The pressure at which CaTe (rock salt) attains a prescribed lattice parameter a

The question is at which pressure the lattice parameter a of CaTe (rock salt) reaches 6.12 Å, within 0.01 Å. It is answered by calculations with PBEsol in VASP. At settings other than 0, 2, 4, 6 and 8 GPa, no runs could be done.

Starting at 0 GPa, one obtains 6.30 Å.

It is known that pressure usually shortens the lattice parameters. With the current value too high, the search therefore moves to 2 GPa, where the result is 6.21 Å.

A straight line fitted through the two latest points meets the target near 4.0 GPa. The closest setting available, 4 GPa, yields 6.13 Å.

With this value the tolerance is met, and the search is complete.